# In-plane stress of BaTiO3 (P4mm) as a function of biaxial strain in the (100) plane

We want the biaxial strain in the (100) plane that brings the in-plane stress of BaTiO3 (P4mm) to 1.8 GPa. A deviation of up to 0.2 GPa is accepted. The runs use PBEsol, in the unnamed plane-wave code. The available settings are -1, -0.5, +0.5 and +1 %. No others can be run.

At -0.5 %, the starting point, the value is -1.3 GPa. The result so far is too low. Physics gives a guide here: more stretching needs more tensile stress. Following it, we choose +0.5 % and obtain 1.2 GPa.

The value moved towards the target but did not reach it. So we carry on to +1 %. It gives 2.3 GPa. No setting meets the target. The settings +0.5 % and +1 % are neighbours, and 1.8 GPa falls between their results. Both miss the tolerance. The nearer is +1 %, with 2.3 GPa. Linear interpolation puts the target at roughly +0.77 %.